# Screening films that contain sulfur by ionisation energy

The question is which of these 10 films that contain sulfur has an ionisation energy of 6.2 eV, within 0.1 eV. The ionisation energy is calculated with MS2 in VASP, one candidate at a time. These runs start from structures that had already been relaxed with r2SCAN.

Here is the band gap of each candidate, taken from earlier calculations:

```json
[
  {"candidate": "CaSO4(100)", "crystal structure": "Cmcm", "film": "10.5 Å", "band gap (eV)": 6.098},
  {"candidate": "Zn2CdSeS2(100)", "crystal structure": "I-4m2", "film": "9.9 Å", "band gap (eV)": 2.055},
  {"candidate": "HfSnS4(110)", "crystal structure": "Imma", "film": "10.4 Å", "band gap (eV)": 1.429},
  {"candidate": "MgPbSeS(11-20)", "crystal structure": "P-6m2", "film": "9.9 Å", "band gap (eV)": 1.234},
  {"candidate": "Pb2SeS(11-20)", "crystal structure": "R-3m", "film": "4.3 Å", "band gap (eV)": 1.800},
  {"candidate": "Tl3AsSe2S(010)", "crystal structure": "Cm", "film": "14.4 Å", "band gap (eV)": 1.225},
  {"candidate": "Cd2SeS(11-20)", "crystal structure": "P3m1", "film": "4.2 Å", "band gap (eV)": 2.542},
  {"candidate": "SnS2(110)", "crystal structure": "I-42d", "film": "7.8 Å", "band gap (eV)": 2.058},
  {"candidate": "CdHgSeS(11-20)", "crystal structure": "R3m", "film": "8.5 Å", "band gap (eV)": 1.252},
  {"candidate": "MgCdSeS(11-20)", "crystal structure": "P3m1", "film": "8.3 Å", "band gap (eV)": 2.539}
]
```

Among films that contain sulfur, a larger band gap has mostly gone with a higher ionisation energy in earlier results, so the next candidate is chosen accordingly.

Starting with Pb2SeS(11-20), the calculated ionisation energy is 4.9 eV. Too low. The next candidate is Cd2SeS(11-20), whose band gap is larger at 2.542 eV, and it gives 6.2 eV. That is within the tolerance, so this crystal is the one being looked for.